## BeO (zinc blende): biaxial strain in the (110) plane required for a given volume per atom

For BeO (zinc blende), the biaxial strain in the (110) plane giving a volume per atom of 6.70 Å³, to within 0.02 Å³, was sought through a series of calculations with MS2 in VASP. The available settings were limited to -1, 0, +1 and +2 %, and no runs were made at other values.

The search began at 0 %, where the calculation gave 6.81 Å³. The result up to this point was too high. Because stretching a crystal usually gives it more volume, the setting was changed to -1 %. This gave 6.70 Å³. This was within the tolerance, and the search ended.